Runs with PBEsol in VASP 6.6.1 determine at which pressure the density of In2SbP (R3m) equals 5.67 g/cm³, within 0.02 g/cm³. The search is limited to the settings 0, 1, 2, 3 and 4 GPa.

The first run, at 3 GPa, gives 5.60 g/cm³. The current result is too low, and pressure raises the density. The next run therefore uses 4 GPa and yields 5.68 g/cm³. With 5.68 g/cm³ at 4 GPa, the result falls within tolerance, and the search stops after two runs. An interpolation between the runs places a value of exactly 5.67 g/cm³ near 3.88 GPa.